Reaching a target mean nearest-neighbour distance in HfS2 (CdI2 type) by adjusting the share of Hf replaced by Zr

At what share of Hf replaced by Zr does the mean nearest-neighbour distance of HfS2 (CdI2 type) come to 2.5431 Å, within 0.0003 Å? Calculations with r2SCAN+D3(BJ) in the unnamed plane-wave code answer this. The available settings are limited to 0, 25, 50, 75 and 100 %.

We start at 100 % and get 2.5628 Å. The value from the first run, made at one end of the range of settings, is too high. The remaining candidates all lie on one side of it. Taking 75 % next, we get 2.5494 Å. We are heading in the right direction, just not far enough yet. At 50 % the result is 2.5439 Å. The last step went the right way but not far enough, so we go on to 25 %. It gives 2.5422 Å. Here the search finds no suitable setting. Neighbours 25 % and 50 % give results on either side of 2.5431 Å, and both are outside the tolerance. The best we can do is 50 %, at 2.5439 Å. Interpolating in a straight line between the two results, the target would be reached at about 38 %.

For reference, here are all of these runs again, in the order they were carried out.

| share replaced (%) | mean nearest-neighbour distance (Å) |
|---|---|
| 100 | 2.5628 |
| 75 | 2.5494 |
| 50 | 2.5439 |
| 25 | 2.5422 |